Finding a crystal with a chosen effective hole mass among crystals that contain tantalum

We look for an effective hole mass of 1.5 mₑ, within 0.1 mₑ, among 11 crystals that contain tantalum. The candidates are calculated one after the other with r2SCAN, run in VASP 6.6.1. The crystal structures were relaxed beforehand with PBE, a different method from the one used for these values.

Before we begin, it helps to see what is known. Earlier calculations give the following minimum direct gaps for the candidates.

| candidate | minimum direct gap (eV) |
|---|---|
| Ba4TaGaO8 (C2/m) | 3.67 |
| MgTa2SnO8 (Amm2) | 2.77 |
| YTaO4 (P-4m2) | 3.21 |
| ScTaO4 (I-4m2) | 3.44 |
| NaLiTaNbO6 (R3) | 3.64 |
| Y6TaNbO14 (C2/m) | 3.45 |
| TaAg2SbO6 (R-3) | 2.15 |
| TaSbO5 (Pm) | 2.24 |
| Ca2TaBiO6 (I4/m) | 2.87 |
| TaSi2BiO8 (I-4m2) | 2.01 |
| TaAlPb2O6 (Pmm2) | 1.94 |

Earlier results for crystals that contain tantalum show that those with a larger minimum direct gap mostly have a larger effective hole mass. We use this to guide the choice.

We start the search with TaSi2BiO8 and obtain 0.6 mₑ. The result falls short of the target. So we look for a larger minimum direct gap and take MgTa2SnO8, with 2.77 eV. Its result is 1.5 mₑ. This crystal meets the target of 1.5 mₑ. The search took two runs.